Search over biaxial strain in the (110) plane for Al2CdS4 (I-4). Target volume per atom: 23.5 Å³ ± 0.1 Å³. Method PET-MAD-S 1.6, program UPET. Only -1.2, 0, +1.2 and +2.4 % are open for calculation.

Starting at 0 %: 22.7 Å³. Current result: too low. Because stretching a crystal usually gives it more volume, +2.4 % is the setting to try next. The run gives 23.5 Å³. This is within tolerance of the target, so the search ends.